### Worked example: which strain along [11-20] under uniaxial stress yields the wanted uniaxial stress for ScAlO3 (R3m)

The task is to find the strain along [11-20] under uniaxial stress that brings the uniaxial stress of ScAlO3 (R3m) to 4.07 GPa, within 0.40 GPa. Each run is a calculation with PBEsol in VASP. Runs are possible only at the settings -2, -1, +1 and +2 %.

We begin at -2 %. The result is -4.72 GPa. Physics helps here: more stretching needs more tensile stress. The current value is too low. So we move to +1 %. Its result is 2.10 GPa. The linear estimate is +1.9 %. Of the available settings, +2 % is nearest. It yields 4.02 GPa. That is close enough to 4.07 GPa. No further run is needed.